Calculations with PBEsol, run in VASP, are used to find the thickness of a film with (110) faces that brings the density of states near the Fermi level of CoPt (P4/mmm) to 1.670 states/eV per atom, allowing 0.020 states/eV per atom either way. Only certain settings are open to the calculations here, namely 5.6, 7.5, 9.4 and 11.3 Å.

A first calculation at 11.3 Å comes out at 1.352 states/eV per atom. The search began at an extreme setting, and the result came out too low. That leaves settings on one side only. Trying 9.4 Å next gives 1.378 states/eV per atom. The direction was right but the step too short, so the next run goes further, to 7.5 Å, and yields 1.466 states/eV per atom. Since the last step helped but did not reach the target, the following run is further along, at 5.6 Å, with a result of 1.683 states/eV per atom. This falls within the tolerance of the target, and the search ends after four runs.